# Which of the crystals of space group P3m1 reaches the wanted effective electron mass?

Our aim is a crystal with an effective electron mass of 0.40 mₑ, within 0.02 mₑ, among 12 crystals of space group P3m1. We calculate candidates one after the other with PBE+D3(BJ) in GPAW 26.7.0.

The following table collects the minimum direct gap of the candidates from earlier calculations.

```
candidate    minimum direct gap (eV)
SnPbS4                          0.70
Mo2Te3Se                        0.91
ZnPbI4                          2.01
Mo2SeS3                         1.31
CaClF                           4.99
AlB2Sb2As                       1.26
ScInSe3                         1.00
Ga6In2TeSe7                     0.42
Be2AsI                          2.03
WMoTe2Se2                       1.17
GeSn3SeS7                       0.74
BeCd2SeS2                       1.00
```

The choice follows a trend from earlier results for crystals of space group P3m1: where the minimum direct gap is larger, the effective electron mass is mostly larger.

The search begins with Mo2Te3Se. Its effective electron mass is 0.47 mₑ. We are above the target and move to a smaller minimum direct gap: SnPbS4, at 0.70 eV, yields 0.34 mₑ. Too low. We therefore turn to GeSn3SeS7, whose minimum direct gap is larger at 0.74 eV, and obtain 0.40 mₑ. With this result the crystal matches 0.40 mₑ, and the search stops after three runs.